At which pressure does the lattice parameter a of SrZrAl2O6 (P4/mmm) reach 3.6844 Å, within 0.0020 Å? We answer this with rigid-ion Morse calculations in LAMMPS. The accessible settings are restricted to 0, 2, 4 and 6 GPa.

We begin at 0 GPa and obtain 3.7083 Å. The result so far is too high. Given that pressure usually shortens the lattice parameters, 2 GPa is run next and yields 3.6966 Å. A linear estimate from the last two runs points to about 4.1 GPa. We run the nearest setting, 4 GPa, and obtain 3.6853 Å. This is within tolerance, and the search ends.